## Screening crystals that contain sulfur by density

We searched 10 crystals that contain sulfur for one with a density of 7.42 g/cm³, within 0.20 g/cm³, computing the density of each candidate in turn with PET-OMat-S in UPET.

The table gives the known mean atomic mass of every candidate.

| candidate | structure | mean atomic mass (u) |
|---|---|---|
| NaBS2 | R3m | 24 |
| PbS | rock salt | 120 |
| Si3SnS8 | C2 | 38 |
| MgHgS2 | P3m1 | 72 |
| Zn4SeS3 | Pmm2 | 55 |
| ScCu2PS2 | I4/mmm | 45 |
| Mg2Zn2Te2SeS | Pm | 68 |
| Cd4TeSeS2 | Amm2 | 90 |
| Ta4SeS3N4 | I4mm | 80 |
| ZrSiS | P4/nmm | 50 |

For crystals that contain sulfur, earlier results show a higher density mostly where the mean atomic mass is higher, so this trend guides the search. The search began with Zn4SeS3, with a result of 4.31 g/cm³. Since the result is too low, we chose Cd4TeSeS2, whose mean atomic mass is higher at 90 u, and obtained 5.07 g/cm³. Too low, so a higher mean atomic mass was needed next. PbS, with a mean atomic mass of 120 u, yields 7.35 g/cm³. That is close enough to the target, 7.42 g/cm³, and the search ends with this crystal after three runs.